**How the biaxial strain in the (10-10) plane sets the band gap of Ba2PCl (R-3m)**

Using Quantum ESPRESSO with BLYP, we search for the biaxial strain in the (10-10) plane at which the band gap of Ba2PCl (R-3m) equals 1.091 eV to within 0.020 eV. The crystal structures used here had been relaxed beforehand with PBEsol. The settings open to us are limited to -1.5, 0, +1.5 and +3 %, so only these can be considered.

We start with 0 % and obtain 1.158 eV.

The value is above the target. With only one run we cannot yet tell the direction, so we try -1.5 % next, which gives 1.040 eV.

The search ends without a matching setting. The settings -1.5 % and 0 % are neighbours, and the target of 1.091 eV lies between their results, but neither result falls within the tolerance. The closer of the two is -1.5 %, with 1.040 eV. A straight line between the two results would reach the target at about -0.9 %.